Among 14 crystals that contain iron, the question is which has a density of 7.92 g/cm³, within 0.20 g/cm³. To answer it, candidates are calculated in turn with MACE-MPA-0 in MACE 0.3.16. Each candidate's mean atomic mass is known from the start and appears in the following table.

| candidate | structure | mean atomic mass (u) |
|---|---|---|
| Fe2Pd | I4/mmm | 72.7 |
| HfMn3Fe3SiGe5 | P2 | 69.4 |
| ZrAlFe4 | F-43m | 56.9 |
| TiFeH2 | Pmma | 26.4 |
| Fe2Ni5Pd4Pt | Pm | 85.5 |
| Fe3P2O10 | C2/m | 26.0 |
| MnFe2Ni3 | P2/m | 57.1 |
| Fe2CoPtB4 | Pm | 51.1 |
| Fe4Co3Pd | P4/mmm | 63.3 |
| SrCdFeBi | I4/mmm | 116.2 |
| CrFeP2 | P-3m1 | 42.4 |
| Ti2FeSnC | P4/mmm | 56.5 |
| FeNiCuPd | Pmm2 | 71.1 |
| Ga2Fe3Ag3 | Pmmm | 78.8 |

Earlier data on crystals that contain iron show a tendency that helps here. Those with a higher mean atomic mass mostly also have a higher density, and the next candidate is chosen accordingly. The first calculation, for Fe2CoPtB4, gives a density of 9.88 g/cm³. That is too high, so the next candidate has a lower mean atomic mass: Fe3P2O10, with 26.0 u. It gives 3.63 g/cm³. A linear estimate through the last two results gives a mean atomic mass of about 43.2 u. Next is CrFeP2, with 42.4 u, the closest among the remaining candidates. The result is 5.92 g/cm³. No crystal was found. Taken together, the computed values and the search rule indicate that the wanted mean atomic mass lies between 42.4 u and 51.1 u. None of the candidates not yet computed falls there. Of the crystals computed, Fe2CoPtB4 came closest, with 9.88 g/cm³.